Aim of this experiment: find the pressure that brings the mean nearest-neighbour distance of PbSe (rock salt) to 2.99 Å (tolerance 0.01 Å). Method: r2SCAN, as implemented in GPAW 26.7.0. The runs can only be carried out at the following settings: 0, 2, 4 and 6 GPa.

We start at 0 GPa and obtain 3.09 Å. Known from physics: pressure usually brings the atoms closer together. With the current value too high, the search moves to 2 GPa and obtains 3.05 Å. Since the last step moved toward the target but fell short, we continue in the same direction to 6 GPa, which yields 2.99 Å. This lies within the tolerance around the target of 2.99 Å, so the search ends after three runs.